### Choice of strain along [001] under uniaxial stress for a target mean nearest-neighbour distance of ZnCdO2 (P4/mmm)

Target: a mean nearest-neighbour distance of 2.255 Å for ZnCdO2 (P4/mmm), within 0.001 Å. The strain along [001] under uniaxial stress is varied, and each run is calculated with r2SCAN+D4 in VASP. Runs can be made at 0, +1.2, +2.4 and +3.6 % and at no other settings.

At +2.4 %, the first run yields 2.247 Å. The value is too low. With a single run the direction is unclear, so a second run is made at 0 %. It gives 2.259 Å. The last two runs, joined by a straight line, point to about +0.8 %. The nearest setting, +1.2 %, gives 2.255 Å. The result is within tolerance, which ends the search after three runs.

The runs, listed in the order in which they were made:

| strain (%) | mean nearest-neighbour distance (Å) |
|---|---|
| 2.4 | 2.247 |
| 0 | 2.259 |
| 1.2 | 2.255 |